Finding the biaxial strain in the (001) plane at which Sc2Si2O7 (C2/m) reaches a target strain normal to the plane

Which biaxial strain in the (001) plane gives Sc2Si2O7 (C2/m) a strain normal to the plane of 0.99 %? We accept results within 0.20 %. The calculations use VASP 6.6.1 with PBE. The choice is limited to -2, -1, +1 and +2 %. A run at a setting in between is not possible.

Our first calculation is at +2 %. It yields −1.97 %. So far the result is too low. Because a crystal that is stretched in a plane usually gets thinner across it, the next setting is −1 %. It gives 0.99 %. This meets the target. The search is over after two runs.